The strain along [1-100] under uniaxial stress at which CaCdPb (P-62m) attains a chosen volume per atom

Using GPAW 26.7.0 with PBEsol, we looked for the strain along [1-100] under uniaxial stress at which CaCdPb (P-62m) attains a volume per atom of 26.75 Å³, accepting results within 0.02 Å³. Runs are available at -1, 0, +1 and +2 % and at no other settings.

A first run at 0 % returns 26.79 Å³. The value so far is too high. Since stretching a crystal usually gives it more volume, the next run moved to -1 %, which gave 26.68 Å³. The target of 26.75 Å³ is bracketed by the results for -1 % and 0 %, adjacent settings, but both miss the tolerance. The best available choice is 0 %, giving 26.79 Å³. Drawing a straight line between the two results, the target would be reached at about -0.4 %.